# Density of In3P2N (P3m1) as a function of biaxial strain in the (0001) plane

The biaxial strain in the (0001) plane is sought at which the density of In3P2N (P3m1) comes to 5.37 g/cm³, to within 0.01 g/cm³. Runs use r2SCAN with VASP 6.6.1. The entries for this crystal cover -1.6, -0.8, 0, +0.8 and +1.6 % and no other settings.

The search begins at 0 % with a result of 5.25 g/cm³. The value so far is too low. Since stretching a crystal usually lowers its density, the next run uses -1.6 %, which gives 5.37 g/cm³. This satisfies the tolerance. No more settings are tried.